The question addressed is at which biaxial strain in the plane normal to [001] the shortest interatomic distance of Au (fcc) comes to 2.831 Å, within 0.005 Å. It is answered with PBE calculations in the unnamed code. No settings other than -3.74, -1.16, -0.93 and 0 % can be used for runs.

At 0 %, a value of 2.940 Å is obtained in the first run. The value obtained so far is too high. Since stretching a crystal usually moves its atoms apart, −0.93 % was run next, and 2.913 Å was obtained. By linear estimate, the target should be reached at about −3.75 %. The next run is therefore made at −3.74 %, which gives 2.830 Å. The target of 2.831 Å is thereby met within the tolerance. No further runs are needed.

The table below lists every run described above, in the order performed.

| strain (%) | shortest distance (Å) |
|---|---|
| 0 | 2.940 |
| −0.93 | 2.913 |
| −3.74 | 2.830 |